We searched for the biaxial strain in the (11-20) plane that brought the band gap of Al2Ga3InN6 (R3) to 3.28 eV, within 0.01 eV, using HSE06@PBE calculations in GPAW 26.7.0. Structural relaxation had been carried out earlier with r2SCAN, and the relaxed structures were used as given. The available settings were -3, -2, -1 and 0 %, and no runs were made at other values.

Starting at -2 %, the calculation returned 3.34 eV.

Because the value was too high and one run could not tell the direction, the next run was placed at -3 %. It gave 3.39 eV.

A linear estimate from the last two runs put the target at about -0.8 %, so we ran at -1 %, the closest setting available. It gave 3.28 eV.

This met the requirement, and no further runs were made.